### Data on Si4GeSn2C5 (Pm): strain along [100] under uniaxial stress and the resulting density

At which strain along [100] under uniaxial stress does the density of Si4GeSn2C5 (Pm) come to 5.076 g/cm³, within 0.005 g/cm³? Calculations with PBEsol in GPAW 26.7.0 are used to answer this. Calculations are available only at the following settings: -2.4, -1.2, 0, +1.2 and +2.4 %.

Starting at 0 %, the result is 5.054 g/cm³. Because stretching a crystal usually lowers its density, a value that is too low points the search towards -2.4 %, where the result is 5.103 g/cm³. Drawing a straight line through the last two results gives about -1.1 % for the target. The run is made at -1.2 %, the nearest available setting, and yields 5.079 g/cm³. The result agrees with the target of 5.076 g/cm³ within the tolerance, so the search stops here.